The question addressed here is what thickness of a film with (11-20) faces gives Al2PN (P3m1) an ionisation energy of 5.2 eV, to within 0.1 eV. Each step is a calculation with r2SCAN, carried out in GPAW 26.7.0. The available settings are limited to 3.5, 5.2, 6.9 and 8.6 Å.

The first run, at 6.9 Å, gives 5.5 eV. Being too high, the first result leaves the direction open. A second run at 5.2 Å returns 5.6 eV.

The last step went the wrong way, so the next run is at 8.6 Å, on the other side. It gives 5.2 eV. At 8.6 Å, with 5.2 eV, the target of 5.2 eV is met. The search took three runs.